We determine the strain along a shortest lattice vector under uniaxial stress at which WMoTe4 (single layer) has a work function of 4.423 eV. The tolerance is 0.006 eV. Calculations use PBEsol as implemented in GPAW. Calculations are available only at -2, -1, 0, +1 and +2 %.

The first run, at +1 %, gives 4.545 eV. The result lies above the target. A second run at +2 % is needed to find the direction. It yields 4.612 eV. A linear estimate places the target near −0.8 %. The closest available setting is −1 %. The run gives 4.422 eV. This is within the tolerance, so no further run is needed.

The following table records each run in the sequence in which it was carried out.

```
strain (%)  work function (eV)
1                        4.545
2                        4.612
−1                       4.422
```